## Strain along [100] under uniaxial stress as a handle on the band gap of HfMoO5 (Pm)

Let's find, for HfMoO5 (Pm), the strain along [100] under uniaxial stress at which the band gap is 3.240 eV, allowing 0.030 eV either way. The calculations are done with PBE0@PBE in GPAW. Before any of these calculations, the crystal structures had been relaxed with PBE, which is another method. Here the choice is fixed in advance: a run is possible at -3, -1.5, 0, +1.5 and +3 % and at no other setting.

Starting with +1.5 %, the result is 3.068 eV. Too low, then. With a single point there's no telling which direction helps, so we try -1.5 % and get 2.730 eV. If the change were linear, the target would be at about +3.0 %. Nearest to that is +3 %, and the run there gives 3.234 eV. That is within the tolerance, so we stop.

All the runs just described are collected below, in the order they were carried out.

| strain (%) | band gap (eV) |
|---|---|
| 1.5 | 3.068 |
| -1.5 | 2.730 |
| 3 | 3.234 |